The question is at which biaxial strain in the (001) plane the mean nearest-neighbour distance of YGa5Co (P4/mmm) reaches 2.5910 Å, within 0.0010 Å. Calculations with PBEsol in VASP answer it. Only the settings 0, +0.75, +1.5 and +2.25 % are available for runs.

A first run at 0 % gives 2.5800 Å. The last result was too low. It follows from physics that stretching a crystal usually moves its atoms apart. The search accordingly proceeds to +1.5 %. The run gives 2.6003 Å. The last two results define a straight line. It meets the target near +0.81 %. The next run is at +0.75 %, the nearest available setting, and gives 2.5913 Å. The tolerance is met. The search concludes with three runs in total.